Our search covers 8 crystals of space group P-43m that contain phosphorus. The target is an isotopically pure lattice thermal conductivity at 300 K of 40.3 W/(m K) with a tolerance of 1.0 W/(m K). Each step is one calculation with PET-OMAD-S in UPET 0.3.1.

The mean atomic mass of every candidate is known beforehand and is shown below.

```json
[
  {"candidate": "AlIn3P4", "mean atomic mass (u)": 61.9},
  {"candidate": "In4As3P", "mean atomic mass (u)": 89.4},
  {"candidate": "In4Sb3P", "mean atomic mass (u)": 106.9},
  {"candidate": "Ga3InP4", "mean atomic mass (u)": 56.0},
  {"candidate": "Al3InP4", "mean atomic mass (u)": 40.0},
  {"candidate": "In4SbP3", "mean atomic mass (u)": 84.2},
  {"candidate": "GaIn3P4", "mean atomic mass (u)": 67.3},
  {"candidate": "In4AsP3", "mean atomic mass (u)": 78.4}
]
```

A trend from earlier results guides the choice. Among crystals of space group P-43m that contain phosphorus, those whose mean atomic mass is higher mostly have an isotopically pure lattice thermal conductivity at 300 K that is lower. The first candidate is Ga3InP4, which gives 50.6 W/(m K). That is too high, so next we pick a crystal with a higher mean atomic mass: GaIn3P4, at 67.3 u. It gives 42.4 W/(m K). Too high. To bring the value down, we move to a higher mean atomic mass. The next candidate is In4AsP3 with 78.4 u, and it gives 40.0 W/(m K). That value is near enough to the target, and we stop here with this crystal.